# Finding the strain along [001] under uniaxial stress that gives HfSnO4 (Cmmm) a chosen maximum zone-centre phonon frequency without LO shift

The task here is to find the strain along [001] under uniaxial stress that brings the maximum zone-centre phonon frequency without LO shift of HfSnO4 (Cmmm) to 782.08 cm⁻¹, with a tolerance of 0.50 cm⁻¹. The answer comes from calculations with PET-MAD-S 1.6+D3(BJ) using UPET 0.3.1. Calculations are available only at the following settings: -2.4, -1.2, 0, +1.2 and +2.4 %.

At 0 %, the first calculation gives 786.00 cm⁻¹.

Too high, then. One result alone does not show the direction, so the next run is at -1.2 %. The result is 788.91 cm⁻¹.

A straight line through the last two runs reaches the target at about +1.6 %. The nearest available setting is +1.2 %, which gives 783.74 cm⁻¹.

A linear estimate from the last two runs puts the target at about +2.0 %. The nearest setting we can use is +2.4 %, and it gives 781.99 cm⁻¹.

The search therefore ends after four runs, since the result is within the tolerance.